**Films with (010) faces: selection by ionisation energy**

For 10 films with (010) faces, the question is which one reaches an ionisation energy of 5.427 eV within 0.100 eV. One candidate after another is calculated with PBEsol, using VASP.

Each candidate's band gap, from earlier calculations, appears in the table below.

| candidate | crystal structure | film | band gap (eV) |
|---|---|---|---|
| Al2In3SbAs4(010) | Cm | 4.3 Å | 1.53 |
| Ge3SnTe4(010) | Cm | 10.6 Å | 0.38 |
| TiO2(010) | P2_1/c | 7.3 Å | 1.88 |
| Al2GaIn2P5(010) | Cm | 7.9 Å | 1.31 |
| YTaO4(010) | P2/c | 16.3 Å | 4.07 |
| MgZnO2(010) | Cm | 6.5 Å | 2.10 |
| CsBaI3(010) | Pnma | 7.9 Å | 3.48 |
| AlAgO2(010) | Pna2_1 | 10.3 Å | 0.78 |
| SiGeO4(010) | Pc | 14.1 Å | 2.92 |
| Sb4Te5Se(010) | C2/m | 4.2 Å | 1.13 |

Among films with (010) faces, a larger band gap has mostly gone with a higher ionisation energy in earlier results. The choice of candidate follows this. The first candidate is Ge3SnTe4(010), with a calculated ionisation energy of 4.620 eV. Because the last result is too low, Al2GaIn2P5(010) is chosen next for its larger band gap, 1.31 eV. It yields 5.499 eV. Since its value falls within the tolerance, this crystal is the one sought.